Which of 11 crystals of four elements has a band gap of 1.81 eV, within 0.10 eV? To answer this, the candidates are calculated one at a time with MS2 in GPAW 26.7.0. Before these calculations, the structures were relaxed with r2SCAN.

The candidates and their known values of mean atomic mass are shown below.

```
candidate,structure,mean atomic mass (u)
AlGa4InP6,P3m1,51
CoNiPt2Si4,Pm,78
Ag2HgSnSe4,I-42m,106
AlTlAsP,R3m,84
Sc2SiGeO7,Cm,28
Cs2SnBr3Cl3,R3m,81
Al3BSb2As2,Amm2,61
TiPtSiGe,Pmn2_1,86
Al2Ga4As3N3,P3m1,50
Al2CuAgTe4,Ama2,92
Sc3Al2InN6,Cm,32
```

Among crystals of four elements, the mean atomic mass and the band gap mostly move in opposite directions. So a higher mean atomic mass points to a smaller band gap. This guides the next choice.

1. First, Al2CuAgTe4 is calculated. The result is 0.00 eV.
2. The value is too low. So the search moves to a lower mean atomic mass. The next candidate is Al3BSb2As2 (61 u), which gives 0.34 eV.
3. This lies below the target. A crystal with a lower mean atomic mass is tried next: Sc3Al2InN6, at 32 u. The result is 1.59 eV.
4. This falls short of the target. The next crystal, Sc2SiGeO7, has a lower mean atomic mass of 28 u. Its result is 4.97 eV.

The search ended without a match. From the results so far and the search rule, the wanted crystal should have a mean atomic mass between 28 u and 32 u. None of the untried candidates lies in that range. The closest result was that of Sc3Al2InN6, with 1.59 eV.